We search 11 crystals that contain silicon for a band gap of 1.8 eV, within 0.2 eV, calculating one candidate at a time with WC in GPAW 26.7.0. The structures used here had first been relaxed with HSE06.

The candidates and their known mean atomic masses are as follows.

\begin{tabular}{lrr}
\hline
candidate & structure & mean atomic mass (u) \\
\hline
Si3Sn3N8 & C2 & 39.46 \\
LuSiO & R-3m & 73.02 \\
Cu2HgSiS4 & I-42m & 60.50 \\
Cd2SiSnP4 & I-4 & 61.94 \\
Hf2SiGeO8 & P2/c & 48.81 \\
Ca2SiSnP4 & I-4 & 43.86 \\
Hf2SiGeO8 & I-4m2 & 48.81 \\
CdSiAsP & Cc & 61.60 \\
HfSiO4 & I4\_1/amd & 45.10 \\
ZnCdSi2As4 & I-4 & 66.71 \\
Hf3Si3N8 & C2 & 52.27 \\
\hline
\end{tabular}

Among crystals that contain silicon, a higher mean atomic mass has mostly gone with a smaller band gap in earlier results, and the search uses this. The calculation for HfSiO4, the first candidate, gives 5.2 eV. The last value is too high. A higher mean atomic mass points to ZnCdSi2As4, at 66.71 u, which gives 0.7 eV. The last two results, joined by a straight line, reach the target at a mean atomic mass of about 61.43 u. Next comes CdSiAsP, the closest left at 61.60 u, which gives 1.1 eV. A straight line through the last two results puts the target at a mean atomic mass of about 52.66 u. Of the remaining candidates, Hf3Si3N8 comes nearest, with 52.27 u, and it gives 1.8 eV. This result lies within the tolerance, which identifies the crystal being searched for.